Among 11 point defects in crystals that contain silicon, we look for one whose substitution energy comes to 4.427 eV within 0.200 eV, calculating the substitution energy with MACE-MPA-0 in MACE 0.3.16 for one candidate after another. Previous calculations have already established the change in volume per atom of the candidates, and these values are listed here.

| candidate | crystal structure | defect | change in volume (%) |
|---|---|---|---|
| Si3GeO8 | Immm | Ag-doped, cell of 36 atoms | 3.56 |
| Si7C | P-43m | P-doped, cell of 32 atoms | -0.44 |
| TiFe4Si3 | P4/mmm | N-doped, cell of 32 atoms | 0.97 |
| SiC | P6_3mc | Cd-doped, cell of 32 atoms | 2.92 |
| TiSiO4 | P2 | Nb-doped, cell of 36 atoms | 2.34 |
| Co4Si3Ge | R3 | Al-doped, cell of 32 atoms | 1.64 |
| Hf3Si3N8 | C2 | In-doped, cell of 28 atoms | 4.74 |
| SiGe2 | Imma | Bi-doped, cell of 30 atoms | 2.10 |
| Ti2MoSi2 | P4/mbm | Cr-doped, cell of 30 atoms | -0.08 |
| Hf3SiO8 | Immm | Al-doped, cell of 48 atoms | 1.04 |
| V6Ni16Si7 | Fm-3m | Ge-doped, cell of 29 atoms | 1.11 |

Among point defects in crystals that contain silicon, a larger change in volume per atom has mostly gone together with a higher substitution energy in earlier results. The search makes use of this tendency. Taking Ag-doped Si3GeO8 as the first candidate, we obtain a substitution energy of 10.099 eV. The value is above the target, and the next candidate is therefore N-doped TiFe4Si3, whose change in volume per atom of 0.97 % is smaller. Its result is 2.627 eV. Taking the last two results as lying on a straight line, one expects the target near a change in volume per atom of 1.59 %. We therefore calculate Al-doped Co4Si3Ge, whose change in volume per atom of 1.64 % is the closest left, and obtain 1.907 eV. With Al-doped Co4Si3Ge the result moves away from the target rather than towards it. The change in volume per atom is thus not all that matters, though it still guides the further search. Being too low, this points towards a larger change in volume per atom. The candidate Cd-doped SiC, with a change in volume per atom of 2.92 %, gives 4.341 eV. This meets the target 4.427 eV within the tolerance, and the search among the crystals concludes after four runs.